# Which of the crystals of two elements has the required shear modulus

We searched 13 crystals of two elements for a shear modulus of 18.1 GPa (tolerance 1.0 GPa), calculating one candidate after another with PET-OMat-S+D3(BJ) in UPET 0.3.1.

From earlier calculations, the candidates have the following mean nearest-neighbour distances:

| candidate | structure | mean nearest-neighbour distance (Å) |
|---|---|---|
| MgO | wurtzite | 1.98 |
| ZnSe | wurtzite | 2.45 |
| P2Se3 | R-3m | 2.55 |
| Ga2Te5 | I4/m | 2.72 |
| SrH2 | fluorite | 2.51 |
| K2Se | antifluorite | 3.30 |
| InSe | P6_3/mmc | 2.66 |
| RuSe2 | Pnnm | 2.45 |
| SiSe2 | CdI2 type | 2.47 |
| BaSe3 | P4/mbm | 2.86 |
| BaSe | rock salt | 3.30 |
| VI2 | CdI2 type | 2.81 |
| GeO2 | P4_12_12 | 1.77 |

Earlier results for crystals of two elements suggest that the shear modulus is mostly lower where the mean nearest-neighbour distance is larger, and the search uses this as a guide.

For ZnSe, the first candidate, the shear modulus is 27.2 GPa. Above the target, hence a larger mean nearest-neighbour distance: Ga2Te5, with 2.72 Å, gives 19.7 GPa. The last two results, taken on a straight line, point to a mean nearest-neighbour distance near 2.78 Å. Next is VI2, closest at 2.81 Å. It gives 14.9 GPa. The search ends without a match. Judging by the results so far and the rule that guided the search, the crystal sought should have a mean nearest-neighbour distance between 2.72 Å and 2.81 Å, but none of the untried candidates falls within that range. The closest result was that of Ga2Te5, at 19.7 GPa.